### Finding the biaxial strain in the (001) plane that gives TiWO4 (I-4m2) a target density

Which biaxial strain in the (001) plane brings the density of TiWO4 (I-4m2) to 7.42 g/cm³, within 0.03 g/cm³? r2SCAN calculations in VASP give the answer. The only available settings are -1.5, 0, +1.5 and +3 %.

The first run, at +3 %, gives 7.08 g/cm³. The value so far is too low. Since stretching a crystal usually lowers its density, the next run uses 0 %, which gives 7.43 g/cm³. The target, 7.42 g/cm³, is reached within tolerance, so the search ends here after two runs. An interpolation between runs gives about +0.09 % for exactly 7.42 g/cm³.